## A crystal with a wanted maximum zone-centre phonon frequency without LO shift among crystals of four elements

Using SevenNet 0.13.0 and SevenNet-0, the maximum zone-centre phonon frequency without LO shift of 12 crystals of four elements is calculated candidate by candidate until one reaches 166.27 cm⁻¹ within 20.00 cm⁻¹.

Before starting, we collect the volume per atom of each candidate from earlier calculations in a table.

```
candidate   structure  volume per atom (Å³)
Li16Sb2N8O        R-3                 10.00
AlCuAgPt        F-43m                 14.98
HfTiSO           P3m1                 13.75
Mn2FeSnC       P4/mmm                 11.91
TiTa4WC6         C2/m                 10.96
Mg4HfGeO8        P3m1                 12.00
ZrHfNbN3         P3m1                 11.70
LaZrFe4Si4       C2/m                 14.87
Cu2SnPbTe4        I-4                 33.49
Zr5HfAgAu2       Fmm2                 21.19
Zn2AlGa3O8       R-3m                 10.54
BaHf2PbO6      P4/mmm                 14.60
```

Earlier results for crystals of four elements show that those with a larger volume per atom mostly have a lower maximum zone-centre phonon frequency without LO shift. This guides the choice of the next candidate. We begin with Mg4HfGeO8 and obtain 749.99 cm⁻¹. To bring the result down, the search picks a crystal with a larger volume per atom: Cu2SnPbTe4 (33.49 Å³). It gives 170.82 cm⁻¹. Since this crystal meets the target, the search is complete after two runs.